For 14 crystals that contain lutetium, the minimum direct gap is not yet known. The crystal that reaches 7.15 eV, within 0.20 eV, is located by calculating the candidates successively with HSE06@PBE in GPAW. Before these calculations, the structures were relaxed with a different method, r2SCAN.

Each candidate is listed below with its mean atomic mass, a quantity already known:

```
candidate         mean atomic mass (u)
Lu3InO6 (Pm)                     73.57
Lu2TaNbO8 (Immm)                 62.65
LuYAl2O6 (R32)                   41.38
LuTa2InO8 (P2)                   64.97
LuAlGa2S6 (R3)                   53.38
LuAlGa2Se6 (R3)                  81.52
LuTaO4 (Pc)                      69.99
LuYO3 (P3m1)                     62.37
LuAlGa2O6 (R3)                   43.74
LaLuAl2O6 (Pm)                   46.38
CsLuCdTe3 (Cmcm)                133.85
KLuS2 (R-3m)                     69.55
LuSbO3 (R-3)                     68.95
LuAl3O6 (R3)                     35.19
```

Among crystals that contain lutetium, a higher mean atomic mass has generally gone together with a smaller minimum direct gap in earlier results, and the search makes use of this.

Starting with LuYO3, one obtains a minimum direct gap of 5.96 eV.

Being too low, this result points to a crystal with a lower mean atomic mass. The choice falls on LaLuAl2O6 (46.38 u), which yields 4.05 eV.

The calculation for LaLuAl2O6 does not follow the rule of thumb, as the result moves away from the target. Other factors besides the mean atomic mass are evidently involved, and further candidates are considered. As the result falls short of the target, the next candidate should have a lower mean atomic mass. LuAl3O6, with 35.19 u, gives 7.06 eV.

The search thus ends with this crystal, whose value matches the target of 7.15 eV within the tolerance.